Finding the biaxial strain in the (001) plane that gives GaAs (zinc blende) a chosen band gap

The question is which biaxial strain in the (001) plane gives GaAs (zinc blende) a band gap of 0.545 eV, with a tolerance of 0.006 eV. Runs with PW91 in ABINIT settle it. A relaxation with PBEsol precedes these calculations and fixes the crystal structures. Our calculations admit no settings other than -3, -2, -1 and 0 %.

A first calculation at 0 % returns 0.429 eV. The search begins at one end of the available settings. The result lies below the target, which points the search inward. The run with -2 % follows and gives 0.514 eV. From a linear estimate through the last two points, the target lies at about -2.7 %. At -3 %, the closest available setting, the calculation gives 0.545 eV. This lies within the tolerance, and the search ends after three runs.